At which strain along [0001] under uniaxial stress does the density of states near the Fermi level of MnCo (WC type) reach 1.336 states/eV per atom, within 0.007 states/eV per atom? PBEsol calculations in VASP 6.6.1 answer this. Only -3, -1.5, 0, +1.5 and +3 % are available as settings for the runs.

We start at 0 % and obtain 1.299 states/eV per atom.

The value is too low. A single run cannot show the direction, so a second run at +1.5 % follows and gives 1.335 states/eV per atom. The result meets the target 1.336 states/eV per atom within the tolerance, and we stop here after two runs.